Searching among crystals of space group Immm for a chosen band gap

Which of 10 crystals of space group Immm comes to a band gap of 2.1 eV, within 0.1 eV, is found by calculating the candidates one after another with HSE06 in VASP 6.6.1. The atomic positions and cell shapes come from an earlier relaxation with r2SCAN, a different method from the one used for the values themselves. The following table shows the mean atomic mass of each candidate, a property available before the search begins.

```json
[
  {"candidate": "Hf3BN2", "mean atomic mass (u)": 95.72},
  {"candidate": "HgPb2Te3", "mean atomic mass (u)": 166.30},
  {"candidate": "GaSnCl5", "mean atomic mass (u)": 52.24},
  {"candidate": "ZrTi2O6", "mean atomic mass (u)": 31.44},
  {"candidate": "Ca5Se4S", "mean atomic mass (u)": 54.83},
  {"candidate": "Hf3AlN2", "mean atomic mass (u)": 98.41},
  {"candidate": "Mo3PbO8", "mean atomic mass (u)": 51.92},
  {"candidate": "Zr3SnO8", "mean atomic mass (u)": 43.36},
  {"candidate": "Ge3PbO8", "mean atomic mass (u)": 46.09},
  {"candidate": "Hf3GaN2", "mean atomic mass (u)": 105.53}
]
```

The choice of candidates is guided by what earlier results show for crystals of space group Immm: a higher mean atomic mass usually comes with a smaller band gap.

The first candidate is HgPb2Te3, whose band gap comes out at 0.0 eV.

The result is below the target. Turning to a crystal with a lower mean atomic mass, we pick Hf3GaN2 (105.53 u) and get 0.0 eV.

This is too low, so the next candidate should have a lower mean atomic mass: GaSnCl5, with 52.24 u. It gives 2.2 eV.

With 2.2 eV, GaSnCl5 meets the target of 2.1 eV. The search took three runs.